This search goes through 10 crystals of space group Pmmm to find one with a net spin moment per atom of 0.5 μB, within 0.1 μB. The net spin moment per atom is calculated for one candidate at a time, using r2SCAN in VASP. The table below lists the volume per atom for each candidate, as found in earlier calculations.

```
candidate,volume per atom (Å³)
HfTi2MoO8,11.2
Nb3VO8,11.5
Ti2TaNbO8,11.2
CaMnO2,12.4
Ti2TaVO8,10.8
HfTi2TaO8,11.4
MnFeNi4Pt2,12.4
FeCoPdPt,13.6
CoPdPtRu,14.2
Fe3Ni7PdPt,11.8
```

Earlier results for crystals of space group Pmmm show that those with a larger volume per atom mostly have a larger net spin moment per atom. We use that to pick the next candidate.

1. The first candidate, FeCoPdPt, gives 1.5 μB.
2. Too high, so the next candidate should have a smaller volume per atom. We take Nb3VO8 (11.5 Å³) and get 0.3 μB.
3. A straight line through the last two results puts the target at a volume per atom of about 11.8 Å³. Of the candidates left, Fe3Ni7PdPt comes nearest (11.8 Å³), and it gives 1.3 μB.

After three runs, the search ends without a hit. The results and the search rule point to a volume per atom between 11.5 Å³ and 11.8 Å³ for the crystal we are after, and no candidate left on the list sits there. Closest result: Nb3VO8, with 0.3 μB.